Finding the thickness of a film with (0001) faces that sets the band gap of SiO2 (P3_221)

For SiO2 (P3_221), the thickness of a film with (0001) faces is changed until the band gap is 5.40 eV, within 0.01 eV. All runs are done with HSE06@PBE in GPAW 26.7.0. The structures used here were relaxed with PBEsol before these calculations were made. Only the values 5.5, 7.3, 9.1 and 10.9 Å can be sampled in the calculations.

The search begins at 9.1 Å, which gives 5.63 eV. The value is too high. With one run, the direction is not yet known. A second run at 7.3 Å gives 5.52 eV. The value moved toward the target but did not reach it. The next run goes further, to 5.5 Å. It gives 5.40 eV. This meets the target of 5.40 eV within the tolerance. The search ends.